Which biaxial strain in the (0001) plane brings the basal-plane phonon-limited resistivity at 300 K of NbN (NiAs type) to 19.9 μΩ cm, within 0.1 μΩ cm? r2SCAN calculations in the unnamed plane-wave code are made at several settings to find out. The available settings are limited to -1, 0, +1 and +2 %.

The first run, at 0 %, gives 19.6 μΩ cm. With the result too low and only one run so far, a second is made at -1 %: 19.4 μΩ cm.

That step led away from the target, so the search turns to +1 % and obtains 20.0 μΩ cm. The target of 19.9 μΩ cm is met within the tolerance, and the search is complete.